The target was a minimum direct gap of 1.43 eV, within 0.10 eV, and the candidates were 8 crystals that contain beryllium. I calculated them one at a time with LDA in GPAW. All structures had been relaxed with PBEsol first, and the calculations here were done on those.

The table below gives the known mean atomic mass of each candidate.

| candidate | structure | mean atomic mass (u) |
|---|---|---|
| BeSO4 | I-4 | 17.5 |
| BeSeO4 | I-4 | 25.3 |
| BaBe2N2 | I4/mcm | 36.7 |
| NaBeSb | P6_3/mmc | 51.3 |
| BeS | rock salt | 20.5 |
| BeTeO4 | I-4 | 33.4 |
| BeCd2PbSe4 | Pmm2 | 94.6 |
| ZnBeTeSe | R3m | 70.2 |

For crystals that contain beryllium, a higher mean atomic mass had mostly gone with a smaller minimum direct gap in earlier results. I chose candidates with that in mind. The first candidate was BeSeO4, and its minimum direct gap came out as 4.42 eV. The result was above the target, so the next candidate needed a higher mean atomic mass. I chose ZnBeTeSe (70.2 u), which gave 1.37 eV. That was within the tolerance of the target, so this crystal was the one I was looking for.